The aim is to find the biaxial strain in the (0001) plane at which Ge2As2Te5 (P-3m1) has a maximum zone-centre phonon frequency without LO shift of 166.75 cm⁻¹, to within 0.70 cm⁻¹. Calculations use rVV10 in the unnamed plane-wave code. Runs are possible only at -1.2, 0, +1.2 and +2.4 %.

The search begins at 0 %, which gives 176.01 cm⁻¹. Too high. A second run at -1.2 % is needed to see the trend. It gives 180.94 cm⁻¹. From a straight line through the last two points, the target lies at about +2.3 %. The run at +2.4 % gives 166.28 cm⁻¹. The result meets the target of 166.75 cm⁻¹ within the tolerance. The search ends after three runs.

The table below lists all runs in the order they were made.

| strain (%) | max. phonon at Γ, no LO shift (cm⁻¹) |
|---|---|
| 0 | 176.01 |
| -1.2 | 180.94 |
| 2.4 | 166.28 |